# Tuning the volume per atom of Zr4HfO10 (I4/mmm) by biaxial strain in the (001) plane

The question is at which biaxial strain in the (001) plane the volume per atom of Zr4HfO10 (I4/mmm) reaches 10.39 Å³, within 0.02 Å³. We answer it with PBEsol calculations in VASP 6.6.1. For this question, only the settings -2.25, -1.5, -0.75 and 0 % are open to us in the runs.

At 0 %, the first calculation gives 10.78 Å³. Known from physics: stretching a crystal usually gives it more volume. With the current value too high, the search moves to -1.5 % and obtains 10.52 Å³. The last two runs, joined by a straight line, point to roughly -2.25 %. At -2.25 %, the nearest setting available, the result is 10.40 Å³. This lies within the tolerance around the target of 10.39 Å³, so the search ends after three runs.